Calculations with LDA in GPAW were made, one candidate at a time, to find which of 9 crystals of space group Cc reached an effective electron mass of 0.397 mₑ, within 0.020 mₑ. Prior to these calculations, r2SCAN had been used to relax the crystal structures. Values of the band gap for all candidates came from earlier calculations and are shown below.

```
candidate  band gap (eV)
Mg2HfGeO6          3.145
GaInS3             1.098
SnSeS              1.343
Si5GeN8            4.254
NaH3SeO5           3.791
Mg2GeSnO6          2.021
GaInTeS2           1.496
AlInS3             1.427
Si3Ge3N8           3.500
```

Earlier results for crystals of space group Cc showed that those with a larger band gap mostly had a larger effective electron mass, and this guided the choice of candidates.

1. For the first candidate, NaH3SeO5, the calculation gave an effective electron mass of 0.618 mₑ.
2. The result was too high. A candidate with a smaller band gap was therefore chosen, Mg2GeSnO6 at 2.021 eV, and it gave 0.351 mₑ.
3. To bring the value up, the search moved to a larger band gap: Mg2HfGeO6, with 3.145 eV, gave 0.407 mₑ.

It was thus the crystal the search had aimed at, and no further candidates were examined.